Search over strain along [100] under uniaxial stress for a target uniaxial stress of ScAlIn2N4 (Cm)

The uniaxial stress of ScAlIn2N4 (Cm) should reach -3.863 GPa within 0.400 GPa. The strain along [100] under uniaxial stress is varied to find the point. Method: r2SCAN, program: VASP. The available settings are -2, -1, +1 and +2 %. No others can be run.

Starting point: -1 %. Result: -1.788 GPa. Current value: too high. Since more stretching needs more tensile stress, the search moves toward -2 %. The run at -2 % gives -3.593 GPa. This is within the tolerance. The search ends here.